The aim is the biaxial strain in the (0001) plane at which In2CS (P3m1) has a mean nearest-neighbour distance of 2.262 Å, within 0.001 Å. Runs with r2SCAN+D3(BJ) in the unnamed plane-wave code are used to find it. The available settings are limited to -1, 0, +1 and +2 %.

A first calculation at 0 % yields 2.271 Å.

So far the value was too high. The next setting, −1 %, lies on the side indicated by the fact that stretching a crystal usually moves its atoms apart. Its result was 2.262 Å. The target of 2.262 Å is met within the tolerance, and the search is complete.